Task: find the share of Ta replaced by Nb that brings the mean nearest-neighbour distance of TaNO (C2/m) to 1.936 Å (tolerance 0.001 Å). Method: r2SCAN, program: VASP 6.6.1. Runs can be carried out at 0, 25, 75 and 100 % and at no other setting.

First run: 0 %, result 1.947 Å. The first run used a setting at one end of the range, and its value was too high. Only settings on one side remain, so the next run uses 25 %. It gives 1.944 Å. A line through the last two points meets the target at about 92 %. The run at 100 %, the nearest setting, yields 1.925 Å. The linear estimate from the last two runs is about 57 %. The next run is at the nearest setting, 75 %, and gives 1.936 Å. This meets the target 1.936 Å within the tolerance. The search ends, having taken four runs.

The table below collects every run described so far, in the sequence in which they were performed.

```
share replaced (%)	mean nearest-neighbour distance (Å)
0	1.947
25	1.944
100	1.925
75	1.936
```